Finding the pressure that gives BaCaHfTiO6 (I-4) a chosen volume per atom

We want to find the pressure at which BaCaHfTiO6 (I-4) has a volume per atom of 11.929 Å³, give or take 0.030 Å³. To get there we run LDA calculations in VASP. The settings we can run are 0, 2.5, 5, 7.5 and 10 GPa, and those are the only ones available to us.

Starting at 0 GPa, we get 12.388 Å³.

The value so far is too high. We know that pressure lowers the volume per atom, so the next setting should be on the side this points to. That is 5 GPa, and it gives 12.072 Å³.

Putting a straight line through the last two results puts the target at roughly 7.3 GPa. The closest setting is 7.5 GPa, and there we get 11.929 Å³.

That is within the tolerance of the target, so the search ends here.